**Mg2Zn3Hg3S8 (P3m1): search over biaxial strain in the (0001) plane for a target volume per atom**

I am searching for the biaxial strain in the (0001) plane that brings the volume per atom of Mg2Zn3Hg3S8 (P3m1) to 23.898 Å³, within 0.060 Å³. Each run is a PBE calculation in SIESTA. My runs have to be done at one of -2, -1, 0, +1 and +2 %.

At +1 % the result is 24.169 Å³.

So far the result is too high. I know that stretching a crystal usually gives it more volume, so the next setting to try was −1 %. It gave 23.599 Å³.

By a straight line through the last two results, the target lies at about 0.0 %. I ran the nearest setting, 0 %, and got 23.882 Å³.

That matches 23.898 Å³ within tolerance. Done.